For TiAg3 (P6_3/mmc), we vary the share of Ag replaced by Al and calculate the volume per atom with r2SCAN in the unnamed plane-wave code until it meets 16.618 Å³, within 0.090 Å³. The available runs cover 0, 33.3, 83.3 and 100 % and no other settings.

A first run at 83.3 % returns 15.820 Å³. To find the direction after a result below the target, we run at 100 % and obtain 15.580 Å³. From a linear estimate on the last two points, the target lies at about 28 %. The run at the nearest setting, 33.3 %, gives 16.589 Å³. That is within the tolerance, which ends the search after three runs.